# The linear thermal expansion coefficient at 300 K of crystals of space group P-43m: locating a crystal with a wanted value

Here it is shown how one of 11 crystals of space group P-43m can be found with a linear thermal expansion coefficient at 300 K within 0.40 ×10⁻⁶/K of 9.02 ×10⁻⁶/K. Each calculation is made with PET-OMAD-S in UPET and covers a single candidate. Before the search is started, the known values of Debye temperature for the candidates are listed, taken from earlier calculations.

\begin{tabular}{lr}
\hline
candidate & elastic Debye temperature (K) \\
\hline
Ga3BN4 & 717.03 \\
InB3P4 & 580.16 \\
GaAl3As4 & 349.96 \\
Zn4TeO3 & 273.23 \\
Lu3YNi4Sb4 & 297.91 \\
Ga3BAs4 & 342.00 \\
Ga3BP4 & 460.11 \\
Mg4Ni3AgSb4 & 313.81 \\
Al4P3N & 577.03 \\
MgCd3Te4 & 155.89 \\
AlB3N4 & 1401.52 \\
\hline
\end{tabular}

For crystals of space group P-43m, the Debye temperature and the linear thermal expansion coefficient at 300 K have mostly moved in opposite directions in earlier results: a higher Debye temperature went with a smaller linear thermal expansion coefficient at 300 K. The next candidate is chosen on this basis. First, Ga3BN4 is calculated, and a value of 3.53 ×10⁻⁶/K is found. The value is too low. The next candidate is therefore Zn4TeO3, whose Debye temperature of 273.23 K is lower, and 9.00 ×10⁻⁶/K is found for it. Since the result is close enough to the target, 9.02 ×10⁻⁶/K, this crystal is taken as the answer.